For Fe5Ni2Pt3 (P4/mmm), a density of states near the Fermi level of 0.871 states/eV per atom is wanted, within 0.007 states/eV per atom. The biaxial strain in the (100) plane that gives it is found from PBEsol calculations in VASP. Runs are possible only at -4.5, -3, -1.5 and 0 %.

First, -1.5 % is tried. It gives 0.765 states/eV per atom. Too low a value is obtained. One run does not show the direction. A second run is therefore made at -4.5 %, with 0.872 states/eV per atom. The result is close enough to 0.871 states/eV per atom, and the search is complete. Interpolated between runs, the exact value 0.871 states/eV per atom would lie at about -4.47 %.